Question: which of the 10 crystals that contain silicon reaches an effective hole mass of 0.276 mₑ, within 0.060 mₑ? It is answered by calculating one candidate at a time with optB88-vdW in SIESTA 5.4.2. All structures come from an earlier relaxation with PBEsol, a different method.

Given data: the minimum direct gap of every candidate, taken from earlier calculations.

| candidate | structure | minimum direct gap (eV) |
|---|---|---|
| HfTi2SiO8 | P2/m | 1.683 |
| ZrHf2Si3N8 | P1 | 2.660 |
| ZrSiC2 | R3m | 1.013 |
| Ba4AlGa3Si4H4 | P3m1 | 1.054 |
| SiC | R3m | 2.974 |
| HfSiSn2O8 | P2/m | 1.993 |
| Zr2HfSiO8 | I-42m | 4.441 |
| SrSi2 | Pnma | 0.844 |
| La2ZnSiO6 | P4/mmm | 1.711 |
| ZnSiN2 | R3m | 0.911 |

Earlier results for crystals that contain silicon show that those with a larger minimum direct gap mostly have a larger effective hole mass. This guides the choice of the next candidate. First comes ZrSiC2. Its effective hole mass is 0.751 mₑ. Above the target: a smaller minimum direct gap is needed, and SrSi2, at 0.844 eV, gives 0.315 mₑ. Match found. The search is complete after two runs.